The task is set for RhRu2 (C2/c). At which strain along [001] under uniaxial stress does its uniaxial stress come to 8.23 GPa, within 0.90 GPa? Calculations with PET-OMat-S in UPET are used to answer this. Only the settings -2.4, -1.2, +1.2 and +2.4 % are available for runs.

At +1.2 %, a first value of 3.99 GPa is obtained. +2.4 % is chosen next. The reason is that the current value is too low and more stretching needs more tensile stress. The run at +2.4 % gives 8.06 GPa. With this, the tolerance is met after two runs. No further runs are made.